I wanted to find the pressure at which HfRh3 (Cu3Au type) has a minimum optical phonon frequency of 145 cm⁻¹ (tolerance 1 cm⁻¹), so I ran VASP with PBEsol at several settings. The settings available to me are 0, 5, 10, 15 and 20 GPa, and nothing in between.

My first run, at 0 GPa, gave 137 cm⁻¹. The value from my first run was too low, and that run had used the last setting available in that direction. That left one side only, so I tried 5 GPa and got 143 cm⁻¹.

That moved toward the target, though not enough. I continued to 10 GPa and got 149 cm⁻¹. I could not find a setting within the tolerance. The target, 145 cm⁻¹, lies between what I got for 5 GPa and for 10 GPa, which are next to each other in the list. 5 GPa is closer, with 143 cm⁻¹, and linear interpolation suggests the target would be reached near 6.7 GPa.